The aim was to find the strain along [0001] under uniaxial stress for which ZnSiN2 (P3m1) has a band gap of 1.86 eV, to a tolerance of 0.01 eV. Calculations were carried out with GLLB-SC in GPAW 26.7.0. The structures were not relaxed in this step but had already been optimised with PBEsol. Runs are available at -1, -0.5, 0, +0.5 and +1 % and at no other settings.

The search started at 0 %, where the value obtained was 1.92 eV. The result lies above the target. To establish the trend, a second point was calculated at +1 %, giving 1.86 eV. With this value inside the tolerance, the search was concluded.